Among 12 crystals that contain vanadium, the one with an elastic constant C12 of 98.05 GPa is to be found, to within 6.00 GPa. The candidates are calculated one at a time in MACE with MACE-MPA-0.

Earlier calculations have provided the mean nearest-neighbour distance of all candidates. They are collected in the following table.

| candidate | structure | mean nearest-neighbour distance (Å) |
|---|---|---|
| V7Ru | I4/mmm | 2.574 |
| VWSi4 | I4_1/amd | 2.577 |
| NbVC | P4/nmm | 2.072 |
| NbV2B2C | P-3m1 | 2.160 |
| V2Si3C5 | P3m1 | 1.912 |
| VRuGe2 | Heusler | 2.642 |
| V3Cu3Sn2 | P-6m2 | 2.587 |
| V2N | rutile | 1.962 |
| Hf2Ti2VN5 | I4/mmm | 2.080 |
| VW2Mo3C6 | P3m1 | 2.168 |
| V6PdSi | Pm-3 | 2.401 |
| Ta2VWC2 | P3m1 | 2.132 |

Among crystals that contain vanadium, a larger mean nearest-neighbour distance has mostly been found together with a lower elastic constant C12 in earlier results. The search is guided by this rule. The calculation is first made for V6PdSi, giving 119.55 GPa. The value is too high. The next candidate is therefore VWSi4, whose mean nearest-neighbour distance of 2.577 Å is larger, and 94.14 GPa is found for it. With this crystal the target is reached, so no further candidates need to be calculated.